Suppose we want the band gap of GaBPN (P3m1) to be 0.48 eV, give or take 0.02 eV. What pressure is needed? Calculations with PBE, using VASP 6.6.1, will tell us. Only the following settings are available for the runs: 0, 5, 10 and 15 GPa.

A first run at 0 GPa returns 0.43 eV. As the first run was made at an end of the range and fell short, there is just one direction left to explore. Trying 10 GPa gives 0.64 eV.

With the target bracketed by 0 GPa and 10 GPa, the next setting is 5 GPa, which gives 0.54 eV. The search stops here without a setting that works. For 0 GPa and 5 GPa, which sit side by side among the available settings, the results lie either side of 0.48 eV but both fall outside the tolerance. The better of the two is 0 GPa, at 0.43 eV. A straight line between them crosses the target at about 2.3 GPa.

For reference, here are all of the runs from this example, in the order we made them.

| pressure (GPa) | band gap (eV) |
|---|---|
| 0 | 0.43 |
| 10 | 0.64 |
| 5 | 0.54 |